The question was which of 9 films that contain aluminium had an electron affinity of 4.026 eV, within 0.090 eV. I calculated the electron affinity for one candidate at a time with HSE06@PBE in GPAW 26.7.0. I used structures that had been relaxed beforehand with PBEsol.

The table below lists the band gap of each candidate, taken from earlier calculations.

```
candidate          crystal structure                    film  band gap (eV)
Li3Al3Cl2F10(110)                  –  9 Å, Cl at the surface           6.78
AlGa2As3(100)                   Imm2                  10.1 Å           1.41
AlBPN(11-20)                     R3m                   6.3 Å           2.26
GaAlP2(100)                   Pmn2_1                   5.8 Å           1.85
Al2InAs3(11-20)                 P3m1                   6.2 Å           0.95
AlBN2(11-20)                    P3m1                  10.0 Å           3.80
AlIn2P3(010)                    Imm2                  12.2 Å           1.93
AlInP2(11-20)                   P3m1                  18.0 Å           1.99
YAl2N3(110)                   Cmc2_1                   5.0 Å           2.68
```

Earlier results for films that contain aluminium showed that those with a larger band gap mostly had a smaller electron affinity, so I used that to guide the choice. First I calculated Li3Al3Cl2F10(110). Its electron affinity was 2.462 eV. Too low, so I moved to a smaller band gap and tried YAl2N3(110), whose band gap is 2.68 eV. The result was 1.545 eV. The step to YAl2N3(110) led away from the target, against expectation, so the band gap did not tell the whole story. The search continued. Since the value was too low, I went for Al2InAs3(11-20), with a smaller band gap of 0.95 eV. It came out at 4.653 eV. The last two points, on a straight line, pointed to a band gap of about 1.30 eV. Among the remaining crystals, AlGa2As3(100) with 1.41 eV was closest. It gave 4.023 eV. That matched the target of 4.026 eV within the tolerance, which made this crystal the answer.